We look for the pressure at which the density of Al6CuIr (P-6m2) reaches 5.536 g/cm³, within 0.020 g/cm³, using PBE in Quantum ESPRESSO. Only the settings 0, 2.5, 5 and 10 GPa are available for runs.

A first run at 5 GPa returns 5.778 g/cm³. Next comes 2.5 GPa, chosen because pressure raises the density and the value so far is too high. This run gives 5.664 g/cm³.

Linearly, the last two runs point to about -0.3 GPa. Running at 0 GPa, the nearest available, yields 5.545 g/cm³. The target of 5.536 g/cm³ is thus met within the tolerance after three runs.